Adjusting the pressure to obtain a chosen density for W2Mo5 (C2/m)

This study searches for the pressure that brings the density of W2Mo5 (C2/m) to 13.11 g/cm³, to within 0.02 g/cm³, using PBEsol calculations in VASP. Only the settings 0, 2.5, 5 and 7.5 GPa were available for the runs.

Starting from 0 GPa, the first result is 13.01 g/cm³. At this point the result is too low. It is known that pressure raises the density. This points the search toward 5 GPa, where the value is 13.22 g/cm³.

A linear estimate from the last two results places the target near 2.4 GPa, so the next run is at 2.5 GPa, the closest available setting. It yields 13.12 g/cm³. The result lies within the tolerance, and the search is complete after three runs.